The search seeks, among 14 crystals that contain antimony, one with an effective electron mass of 0.82 mₑ to within 0.03 mₑ, calculating each candidate in turn with PBE in VASP 6.6.1.

The band gap of each candidate, known from earlier calculations, is listed below.

```json
[
  {"candidate": "B5Sb3As2 (R3m)", "band gap (eV)": 0.68},
  {"candidate": "KSbN2O8 (R-3)", "band gap (eV)": 2.18},
  {"candidate": "CaMg2Sb2 (P-3m1)", "band gap (eV)": 0.80},
  {"candidate": "Cs12BiSb3 (Pm-3m)", "band gap (eV)": 0.48},
  {"candidate": "K2Ca2SbAs (P4mm)", "band gap (eV)": 1.39},
  {"candidate": "Zr4Co4Sb3As (P-43m)", "band gap (eV)": 1.04},
  {"candidate": "LaLu2SbO6 (R32)", "band gap (eV)": 1.07},
  {"candidate": "LiSbTe2 (R3m)", "band gap (eV)": 0.38},
  {"candidate": "TaFeSb (half-Heusler)", "band gap (eV)": 0.86},
  {"candidate": "SiSb2O5 (Cmc2_1)", "band gap (eV)": 2.60},
  {"candidate": "ScAlSb2 (R3m)", "band gap (eV)": 0.84},
  {"candidate": "Al7Sb4P3 (Imm2)", "band gap (eV)": 0.73},
  {"candidate": "Al5GaSb6 (P3m1)", "band gap (eV)": 0.57},
  {"candidate": "Al4GaSb2As3 (R3m)", "band gap (eV)": 0.35}
]
```

Earlier results for crystals that contain antimony show that those with a larger band gap mostly have a larger effective electron mass, which guides the choice of candidates. Calculation begins with LiSbTe2, whose effective electron mass is 0.36 mₑ. Too low, so the search turns to a larger band gap, choosing LaLu2SbO6 (1.07 eV), which gives 0.59 mₑ. To raise the result, K2Ca2SbAs, with a larger band gap of 1.39 eV, is calculated next: 0.23 mₑ. With K2Ca2SbAs the result moved away from the target, so band gap is an imperfect guide. Since the value is too low, KSbN2O8 follows, with its larger band gap of 2.18 eV. The result is 0.84 mₑ. This crystal is therefore the one sought, and the search ends.